We want the mean nearest-neighbour distance of MoTeSe (P6_3mc) to equal 2.587 Å, within 0.001 Å. The setting we vary is the biaxial strain in the (0001) plane. Each run is an LDA calculation in Quantum ESPRESSO. Keep in mind that only a few settings are available. They are -1.6, -0.8, 0, +0.8 and +1.6 %.

The first run is at -1.6 %. It gives 2.566 Å. The current value is too low. Here the physics helps, since stretching a crystal usually moves its atoms apart. The next setting is therefore -0.8 %. It gives 2.571 Å. The last two runs define a straight line. That line hits the target near +1.76 %. We run at +1.6 %, the nearest setting, and obtain 2.587 Å. This is within the tolerance. So the search stops here.